Here the task is to find the biaxial strain in its plane that brings the minimum direct gap of SnSe (single layer) to 0.91 eV, with a tolerance of 0.01 eV. The runs are done with PBEsol in VASP 6.6.1. My calculations are limited to the following settings: -2, -1, 0, +1 and +2 %.

The first run, at 0 %, gives 0.72 eV.

Too low, then. I do not yet know which way to move, so I try +2 %, which gives 0.91 eV.

This is near enough to 0.91 eV, and the search is finished.